Candidates: 13 crystals of two elements. The density of each is calculated in turn with RPBE in ABINIT until one reaches 20.5 g/cm³ within 0.7 g/cm³.

Known mean atomic mass for all candidates:

| candidate | mean atomic mass (u) |
|---|---|
| BaO (rock salt) | 76.66 |
| NbN (WC type) | 53.46 |
| SiO2 (rutile) | 20.03 |
| ScB12 (Fm-3m) | 13.44 |
| TaIr3 (Cu3Au type) | 189.40 |
| HfIr3 (Cu3Au type) | 188.79 |
| ZrRu (CsCl type) | 96.15 |
| NiS (NiAs type) | 45.38 |
| HfB12 (Fm-3m) | 23.71 |
| Li2Te (antifluorite) | 47.16 |
| AlP (zinc blende) | 28.98 |
| NbB2 (P6/mmm) | 38.18 |
| CdS (zinc blende) | 72.23 |

For crystals of two elements, earlier results show that those with a higher mean atomic mass mostly have a higher density. The next candidate is chosen on this basis.

The search starts with CdS, which gives 4.4 g/cm³.

The last value is too low. Moving to a higher mean atomic mass, the next candidate is HfIr3, with 188.79 u. It gives 19.9 g/cm³.

This crystal is the one sought. The search is complete.